The search covers 10 point defects in crystals that contain silicon for a substitution energy of 5.6 eV, within 0.2 eV. Each candidate is run separately with SevenNet-l3i5 in SevenNet.

Earlier calculations already provide the changes in volume per atom of the candidates, shown here:

| candidate | crystal structure | defect | change in volume (%) |
|---|---|---|---|
| W2MoSi6 | C2/m | Ni-doped, cell of 45 atoms | -0.216 |
| Si2Sn | Cm | In-doped, cell of 36 atoms | 0.158 |
| Si5GeN8 | I-4 | C-doped, cell of 28 atoms | 1.121 |
| TiCoSi | P-62m | Ga-doped, cell of 27 atoms | 0.649 |
| W3Si4Ge2 | C2/m | Al-doped, cell of 27 atoms | 0.480 |
| HfTi7Si8 | Pm | Nb-doped, cell of 32 atoms | 0.210 |
| ZrSiC2 | R3m | N-doped, +3.6% biaxial strain in the (0001) plane, cell of 28 atoms | -0.875 |
| Si3Ge | P3m1 | As-doped, cell of 36 atoms | 0.152 |
| ZrSiO4 | I4_1/a | As-doped, cell of 24 atoms | 7.498 |
| Nb3Si | Pm-3n | Sb-doped, cell of 32 atoms | 1.632 |

The choice is guided by earlier results for point defects in crystals that contain silicon: a larger change in volume per atom has mostly come with a higher substitution energy.

Starting with In-doped Si2Sn, the calculated substitution energy is 0.1 eV.

Since the result falls short of the target, the next candidate is chosen with a larger change in volume per atom. This is Sb-doped Nb3Si, with a change in volume per atom of 1.632 %, and its calculation yields 0.5 eV.

The result is too low. Next comes As-doped ZrSiO4, whose change in volume per atom is larger (7.498 %). It gives 8.5 eV.

Outcome: none. By the search rule and the results so far, the change in volume per atom should lie between 1.632 % and 7.498 %. No remaining candidate has a change in volume per atom in that interval. The nearest value came from As-doped ZrSiO4 (8.5 eV).